## Finding the biaxial strain in the (0001) plane that gives Cd2TeSe (P3m1) a wanted strain normal to the plane

We want the strain normal to the plane of Cd2TeSe (P3m1) to come to -0.964 %, within 0.100 %, by changing the biaxial strain in the (0001) plane. Calculations with PBEsol in VASP 6.6.1 show when it does. Keep in mind that runs can be done at -1.6, -0.8, +0.8 and +1.6 % and nowhere in between.

The first run, at +1.6 %, gives -1.361 %. Because a crystal that is stretched in a plane usually gets thinner across it, a value that is too low points to +0.8 %. That run gives -0.684 %. Here the search ends without a match. The results for +0.8 % and +1.6 % bracket -0.964 %, but neither is close enough. The best available is +0.8 %, giving -0.684 %. Straight-line interpolation puts the target at about +1.13 %.